In this part we want to find the biaxial strain in the (001) plane at which the density of MgO2 (Pa-3) reaches 3.302 g/cm³, within 0.010 g/cm³. To answer this we ran calculations with optB88-vdW in VASP. Only the settings -4.5, -3, -1.5 and 0 % were possible for the runs.

The run at −4.5 % comes out at 3.468 g/cm³. So far the value is too high. We know that stretching a crystal usually lowers its density, so the next step was −3 %, which gave 3.399 g/cm³.

A linear estimate based on the last two runs gives about −0.9 %. We ran −1.5 %, as close to that as possible, and obtained 3.329 g/cm³. We moved in the right direction, just not far enough. Going on to 0 % gives 3.260 g/cm³. We could not find a setting that hits 3.302 g/cm³ within the tolerance. It sits between the results of the neighbouring settings −1.5 % and 0 %. Of these, −1.5 % comes closest with 3.329 g/cm³. Drawing a straight line between them suggests the target would be reached at about −0.9 %.